## A target density among crystals that contain lutetium

Task: find, among 9 crystals that contain lutetium, a crystal whose density is 4.6 g/cm³ (tolerance 0.3 g/cm³). Method: PBE, program: VASP, one candidate per run. The mean atomic mass is already known for each candidate and is listed below.

```
candidate	structure	mean atomic mass (u)
LuY2N3	P-4m2	65.80
Lu5Ta3	P4/mmm	177.21
LuAlAs2	R-3m	87.95
Lu2SiF3	I4/mmm	72.50
LuSc2N3	P4/mmm	51.15
LuHf4O	P-6m2	150.82
LuNb3Si3	Pm-3m	76.85
Na2LuSi	P6/mmm	62.26
LuH2	fluorite	59.00
```

Among crystals that contain lutetium, a higher mean atomic mass has mostly gone with a higher density in earlier results. The search uses this as a guide.

1. Lu2SiF3 is calculated first and gives 5.7 g/cm³.
2. To lower the result, LuH2 is taken next, with a lower mean atomic mass of 59.00 u. It gives 9.2 g/cm³.
3. For LuH2, the value moved away from the target. This shows that the mean atomic mass is not the only factor. We continue. To lower the result, LuSc2N3 is taken next, with a lower mean atomic mass of 51.15 u. It gives 4.8 g/cm³.

The tolerance is met, and the search ends with this crystal.